Locating a wanted maximum zone-centre phonon frequency without LO shift among crystals of space group P3m1

Here the question is which of 13 crystals of space group P3m1 reaches a maximum zone-centre phonon frequency without LO shift of 566.55 cm⁻¹, within 20.00 cm⁻¹. We answer it by calculating one candidate after another with PBE in GPAW. For each candidate, earlier calculations already provide the mean nearest-neighbour distance. The following table summarises these values.

| candidate | mean nearest-neighbour distance (Å) |
|---|---|
| MnZnSO | 2.112 |
| MgZn2HgO4 | 2.019 |
| ZnSnAs2 | 2.545 |
| AuGe2SbTe5 | 2.945 |
| AlInAsP | 2.479 |
| Si2Ge3Sn3 | 2.560 |
| AlBPN | 1.777 |
| Na3Li3As2 | 2.771 |
| InBSbAs | 2.301 |
| ZnSnSeS | 2.525 |
| MgGeN2 | 1.898 |
| Si4SnC5 | 1.912 |
| Li3LaSeC | 2.394 |

For crystals of space group P3m1, earlier results link a larger mean nearest-neighbour distance to a lower maximum zone-centre phonon frequency without LO shift in most cases, and the search relies on this link.

The first candidate is ZnSnSeS, and its maximum zone-centre phonon frequency without LO shift is 277.77 cm⁻¹.

The value lies below the target, and MnZnSO, with a smaller mean nearest-neighbour distance of 2.112 Å, comes next. The calculation yields 423.50 cm⁻¹.

Since the value is too low, the search moves to MgGeN2, whose mean nearest-neighbour distance is smaller at 1.898 Å. Its result is 808.87 cm⁻¹.

The linear estimate from the two latest results points to a mean nearest-neighbour distance near 2.033 Å. The closest remaining candidate is MgZn2HgO4, at 2.019 Å, which yields 557.91 cm⁻¹.

This crystal fits the target of 566.55 cm⁻¹, and the search concludes after four runs in total.